Which strain along [1-100] under uniaxial stress gives Si9Ge (R3m) a volume per atom of 20.591 Å³, to a tolerance of 0.020 Å³? Runs with PBE in VASP 6.6.1 settle the question. The available runs are limited to the settings -2, -1, 0, +1 and +2 %.

Starting at 0 %, one obtains 20.719 Å³.

Given that stretching a crystal usually gives it more volume, a value that is too high points towards -1 %. The run at that setting gives 20.594 Å³. That result lies within the tolerance, and the search is complete.